### Search for a given elastic constant C13 among crystals of space group R3m

For 9 crystals of space group R3m, the elastic constant C13 is calculated successively with PET-OMAD-S in UPET until one is found with a value of 284.5 GPa, within 6.0 GPa.

The table below lists the formation energy of every candidate, taken from earlier calculations.

\begin{tabular}{lr}
\hline
candidate & formation energy (eV/atom) \\
\hline
Ga7Sb4As3 & -0.18 \\
Hg4Te2SeS & -0.14 \\
Zr2Nb2MoN5 & -1.30 \\
ZrMoCN & -0.85 \\
Cd5Te2Se2S & -0.48 \\
AlIn4Sb2As3 & -0.15 \\
Cd8Te3Se4S & -0.48 \\
TaVMoC2 & -0.47 \\
ZnInBiTe & -0.11 \\
\hline
\end{tabular}

For crystals of space group R3m, the elastic constant C13 has been found in most cases to decrease as the formation energy increases, which informs the selection of the next candidate.

Starting with ZnInBiTe, the calculated elastic constant C13 amounts to 22.7 GPa. Since the value falls short of the target, the search turns to a crystal with a lower formation energy, namely Zr2Nb2MoN5 (-1.30 eV/atom). The result is 281.2 GPa. This crystal thus satisfies the condition of the search, which ends here.